## Finding the biaxial strain in its plane that gives Ta2PdS6 (single layer) the wanted mean nearest-neighbour distance

At which biaxial strain in its plane does the mean nearest-neighbour distance of Ta2PdS6 (single layer) reach 2.3994 Å, within 0.0004 Å? Calculations with PBEsol in VASP 6.6.1 are used to find out. Only the settings 0, +0.5, +1 and +1.5 % can be computed.

At +0.5 %, the starting point, the result is 2.3941 Å. So far the result is too low. It is known that stretching a crystal usually moves its atoms apart. The search therefore moves to +1.5 %, which gives 2.3997 Å. The target was 2.3994 Å. This result is within the tolerance, so no further run is needed. Exactly 2.3994 Å would correspond, by interpolation, to about +1.446 %.